For BiSbTe3 (single layer) I look for the biaxial strain in its plane that brings the electron affinity to 4.72 eV within 0.02 eV. The runs are PBEsol calculations done in VASP. Only the settings 0, +0.5, +1 and +2 % are open to calculation.

The run at +1 % comes first and gives 4.57 eV. That is too low, and one run does not show which way to go, so I make a second run at 0 %. It gives 4.41 eV. A straight line through the last two runs reaches the target at about +1.94 %. The nearest setting available is +2 %, which gives 4.72 eV. This meets the target of 4.72 eV within the tolerance, so no further run is needed.

All runs mentioned above appear in the following table in the order of their making.

<table>
<tr><th>strain (%)</th><th>electron affinity (eV)</th></tr>
<tr><td>1</td><td>4.57</td></tr>
<tr><td>0</td><td>4.41</td></tr>
<tr><td>2</td><td>4.72</td></tr>
</table>